This section shows how the share of N replaced by C needed for a lattice parameter a of 16.5122 Å in Ta3Nb4VN8 (Cm) can be found by calculation. We accept a deviation of 0.0300 Å and use r2SCAN in the unnamed code. In the present case, a calculation can be run at 0, 25, 62.5, 75 and 100 % only.

To begin with, we try 100 %, and the result is 16.7664 Å. Since the first run sat at the edge of the available settings and its value was too high, the remaining settings all lie on one side. Of these, 62.5 % is tried next and gives 16.5235 Å. Since this value is close enough to the target of 16.5122 Å, the search is complete. It took two runs.